## Finding the biaxial strain in the (0001) plane that gives Na2BiSbO6 (R3) the wanted in-plane stress

At what biaxial strain in the (0001) plane does the in-plane stress of Na2BiSbO6 (R3) come to 1.08 GPa, within 0.20 GPa? This is settled by calculations with VASP 6.6.1 using PBE. Because runs can be performed only at -1, -0.5, +0.5 and +1 %, the discussion that follows is confined to these settings.

The opening run is made at −0.5 % and returns −1.17 GPa. The result so far was too low, and since more stretching needs more tensile stress, the next run used +0.5 %, which gave 1.14 GPa. Since this meets the target of 1.08 GPa within the tolerance, the search ended here, having required two runs in all. Interpolated between the runs, the setting for a value of precisely 1.08 GPa is about +0.474 %.